At which strain along [001] under uniaxial stress does Ca3SbN (Pm-3m) have a minimum direct gap of 1.058 eV, within 0.005 eV? We answer this question with HSE06 calculations in VASP 6.6.1. Before these calculations, we relax the crystal structures with PBEsol. Only the settings 0, +1.2, +2.4 and +3.6 % are open to us for calculations.

We begin with a run at +3.6 %, which gives 1.018 eV. I start at one end of the range, and the result falls short. This leaves settings on one side only. With +2.4 %, the value becomes 1.058 eV. This lies within the tolerance of the target, so the search ends after two runs.